## Screening of films with (110) faces for a specified density of states near the Fermi level

Among 13 films with (110) faces, a crystal with a density of states near the Fermi level of 0.351 states/eV per atom, within 0.030 states/eV per atom, was sought by calculating the density of states near the Fermi level of one candidate after another with r2SCAN in the unnamed code. Values of the mean nearest-neighbour distance from earlier calculations are available for all candidates and are given in the table.

```
candidate,crystal structure,film,mean nearest-neighbour distance (Å)
IrO2(110),I4_1/amd,8.2 Å,1.92
Sc5As4Se(110),I4/m,18.1 Å,2.65
WO2(110),–,"10 Å, O at the surface",1.94
LaInCu2(110),Heusler,9.6 Å,2.77
ZrN(110),rock salt,14.5 Å,2.23
Al2NiCu(110),P4/mmm,6.1 Å,2.47
TiVC2(110),P4/mmm,6.3 Å,2.06
Ti2ZnSn(110),Pmmm,4.7 Å,2.73
ThGe2(110),I4_1/amd,4.3 Å,2.73
MnAl2Ni(110),P4/mmm,9.9 Å,2.47
Nb8In(110),I4/mmm,13.9 Å,2.80
TiCu(110),P4/nmm,8.8 Å,2.53
Ru(110),fcc,4.0 Å,2.49
```

The choice was guided by earlier results for films with (110) faces, in which a larger mean nearest-neighbour distance usually accompanied a higher density of states near the Fermi level.

1. For TiCu(110), the first crystal calculated, the density of states near the Fermi level is 0.714 states/eV per atom.
2. The result lies above the target, and the search moves to a smaller mean nearest-neighbour distance. For TiVC2(110) (2.06 Å) the calculation yields 0.302 states/eV per atom.
3. Too low a value calls for a larger mean nearest-neighbour distance, so ZrN(110), with 2.23 Å, follows and gives 0.367 states/eV per atom.

This crystal is therefore the one that was sought, and the search ended there.